Among 10 crystals of four elements, one with a band gap of 3.2 eV within 0.1 eV is the goal. We compute the band gap candidate by candidate with RPBE in GPAW 26.7.0. The structures we use had previously been relaxed with a different method, PBEsol.

The known mean atomic mass of the candidates is collected in the following table.

```
candidate    structure  mean atomic mass (u)
Al2In2SbP3        Amm2                 62.29
Sr2TiSnO6         I4/m                 43.78
Ga2InBiO6        P-3m1                 55.92
MnNiPdPt          Pmmm                103.78
ScGa2InO6        P-3m1                 39.52
ZrHfPb2O6        Fm-3m                 78.01
Ti3Ta2CuRu4       P4mm                 97.33
Si5Ge5SnC           Pm                 52.86
GaIn5As5P         P3m1                 87.45
Mg2HfTiO6           R3                 37.10
```

Earlier results for crystals of four elements show that those with a higher mean atomic mass mostly have a smaller band gap, and this guides the choice of the next candidate.

A calculation for GaIn5As5P, the first candidate, yields 0.0 eV.

The value lies below the target, and Mg2HfTiO6, with a lower mean atomic mass of 37.10 u, comes next. The calculation yields 3.9 eV.

A linear estimate calls for a mean atomic mass of about 46.14 u. The nearest candidate still untried is Sr2TiSnO6, at 43.78 u, and its result is 3.2 eV.

This crystal fits the target of 3.2 eV, and the search concludes after three runs in total.